The search for a specified density among crystals of space group Cm that contain selenium

Among 9 crystals of space group Cm that contain selenium, we seek one with a density of 3.70 g/cm³ (within 0.08 g/cm³). Candidates are calculated singly, with PBE in VASP 6.6.1, until one meets this.

The mean atomic mass is already known for every candidate and is listed in the table below.

```
candidate	mean atomic mass (u)
MgZn5Se6	68.8
GeSnTeSe	99.5
Ge2Sb2Se5	87.1
Zn2Cd2HgSeS4	76.3
MgMnSe2	59.3
In3SbTe5Se	118.3
Mg4ZnCd3Se3S5	56.1
MnCd5Te4Se2	107.1
Mg2Zn2TeSe3	68.0
```

Within crystals of space group Cm that contain selenium, earlier calculations suggest that a higher mean atomic mass usually comes with a higher density. That tendency guides which candidate is tried next. The search begins with Mg2Zn2TeSe3, for which the calculation gives 4.21 g/cm³. The result is above the target. We therefore move to a lower mean atomic mass and take Mg4ZnCd3Se3S5 (56.1 u), which gives 3.71 g/cm³. This crystal is therefore the one we were looking for, and no further candidates need checking.